Runs at different values of the biaxial strain in the (10-10) plane were performed with LDA in CP2K 2026.2 in order to bring the volume per atom of AlInO3 (R3c) to 10.104 Å³, within 0.010 Å³. The set of settings for which runs are possible is limited to -0.5, 0, +0.5 and +1 %.

Starting at 0 %, the calculation yields 9.962 Å³. The last value was found to be too low. This points to the side of +0.5 %, because stretching a crystal usually gives it more volume, and a value of 10.033 Å³ was obtained with that setting. A straight line through the last two results reaches the target at about +1.00 %. The nearest available setting, +1 %, gives 10.101 Å³. This is within the tolerance of the target, 10.104 Å³, and the search was ended after three runs.